Identification of a crystal with a target Young's modulus among crystals that contain titanium

For a set of 14 crystals that contain titanium, a candidate with a Young's modulus of 66 GPa, within 10 GPa, was sought. The calculations were performed with MACE and MACE-MPA-0, one candidate at a time.

Below, the volume per atom known from earlier calculations is tabulated for each of the candidates.

| candidate | structure | volume per atom (Å³) |
|---|---|---|
| ZrHf2Ti2N5 | R-3m | 10.974 |
| Ti3VCo8Sn4 | Pm-3m | 13.785 |
| Ti3Ta2CuRu4 | P4mm | 15.049 |
| HfTi2CN2 | P3m1 | 10.555 |
| HfTiV2O8 | P1 | 10.984 |
| HfTi2N3 | P2/m | 10.368 |
| Ti3SbO2 | P-3m1 | 12.676 |
| HfTiRuN3 | P3m1 | 10.430 |
| TiAlNiAg | P4mm | 14.874 |
| Hf2Ti2AlN5 | Imm2 | 10.392 |
| ZrTiCo4Si4 | C2/m | 13.272 |
| ScTiPt2 | Amm2 | 17.246 |
| TiPbN2 | R-3m | 13.488 |
| ZrHfTi2Se8 | Pm | 22.384 |

The choice of the next candidate was based on earlier results for crystals that contain titanium, according to which a larger volume per atom is mostly accompanied by a lower Young's modulus. A value of 157 GPa was obtained for the first candidate, HfTiRuN3. Since the value exceeded the target, ZrTiCo4Si4, with a larger volume per atom of 13.272 Å³, was calculated next, yielding 247 GPa. The result for ZrTiCo4Si4 moved away from the target, contrary to the rule of thumb, which indicates that the volume per atom is not the only factor. The search was nevertheless continued. A crystal with a larger volume per atom was required, since the result was too high. For ScTiPt2, with 17.246 Å³, the calculation yielded 104 GPa. The value being above the target, the next candidate was ZrHfTi2Se8, which has a larger volume per atom (22.384 Å³). It gave 67 GPa. Since this result lies within the tolerance, the search was concluded with this crystal.